The aim of this search is to find the share of As replaced by Sb at which the mean nearest-neighbour distance of AsN (single layer) reaches 2.0641 Å, within 0.0200 Å. Each run is a PBE calculation in VASP. The set of settings for which runs can be carried out is fixed to 0, 25, 50, 75 and 100 %.

The starting point is 0 %, and the result there is 1.9012 Å.
Because the first run was made at an extreme setting and came out too low, every remaining choice lies on one side of it. The workflow therefore moves to 25 %, and this run returns 1.9287 Å.
This is closer, but the target has not yet been reached. The next run continues in the same direction, at 75 %, and gives 2.0095 Å.
The last step helped without going far enough, so the search goes on to 100 %. There the result is 2.1063 Å.
No available setting meets the tolerance. The neighbouring settings 75 % and 100 % give results on either side of 2.0641 Å, and of the two, 100 % comes closest with 2.1063 Å. Interpolating linearly between them places the target near 89 %.